**Searching among crystals of space group Pm-3m for a wanted bulk modulus**

Using PET-OMAD-S in UPET 0.3.1, we calculate the bulk modulus of 15 crystals of space group Pm-3m one by one until a value of 16.47 GPa, within 3.00 GPa, turns up.

The candidates and their volume per atom, as found in earlier calculations, are these:

| candidate | volume per atom (Å³) |
|---|---|
| Cs3RbI4 | 54.00 |
| Se | 21.60 |
| Cs3RbBr4 | 45.06 |
| SrPb3Se4 | 28.79 |
| NbIn3N4 | 12.20 |
| Sc4Sb3P | 22.96 |
| La4PTe3 | 31.15 |
| K4HBr3 | 33.43 |
| Ga3AlAs4 | 18.52 |
| Ca3BiN | 22.73 |
| Na4BrCl3 | 23.15 |
| Na8Se3S | 25.23 |
| Sr3PbS4 | 26.41 |
| Mg3PbSe4 | 22.82 |
| Cs3KBr4 | 44.24 |

The choice is guided by earlier results for crystals of space group Pm-3m, where a larger volume per atom mostly went along with a lower bulk modulus.

The calculation for La4PTe3, our first candidate, gives a bulk modulus of 54.03 GPa. The last value is too high. A larger volume per atom points to Cs3KBr4, at 44.24 Å³, which gives 12.77 GPa. Because the result is too low, K4HBr3 is calculated next. Its volume per atom of 33.43 Å³ is smaller, and it yields 15.47 GPa. That matches the target within the tolerance. This crystal is the one we were looking for.